# Finding the pressure that gives ScSb (rock salt) a target Poisson's ratio

The goal is the pressure that brings the Poisson's ratio of ScSb (rock salt) to 0.2785, within 0.0030. We calculate with PET-OMAD-S in UPET. Runs exist only at the following settings: 0, 1.5, 3 and 4.5 GPa.

The search begins at 0 GPa, which gives 0.2731.

The search opens at the extreme setting, and the result falls short of the target. Settings on one side are all that is left, and the next run, at 3 GPa, yields 0.2981.

The target lies between the results at 0 GPa and 3 GPa, so the next run goes to 1.5 GPa, between them. It gives 0.2873.

No setting meets the target. The results at 0 GPa and 1.5 GPa, two neighbouring settings, bracket 0.2785, but neither lies within the tolerance. The closest is 0 GPa, with 0.2731, and a straight line between the two results reaches the target at about 0.6 GPa.